# Tuning the minimum direct gap of CdSnO3 (Cm) by biaxial strain in the (100) plane

The question here concerns CdSnO3 (Cm): for what biaxial strain in the (100) plane is its minimum direct gap equal to 0.405 eV, within 0.008 eV? I address it with PBE, as implemented in VASP. Calculations are available only at the following settings: -1, 0, +1 and +2 %.

A first calculation at 0 % yields 0.356 eV. That is too low, but from one point alone I cannot tell which direction raises it. I therefore tried +2 % and obtained 0.256 eV. On a linear estimate from the last two runs, the target lies at about −1.0 %. The next run was therefore at −1 %, which is as close as the settings allow, and it gives 0.407 eV. With this result inside the tolerance, no further runs are needed. The search took three runs.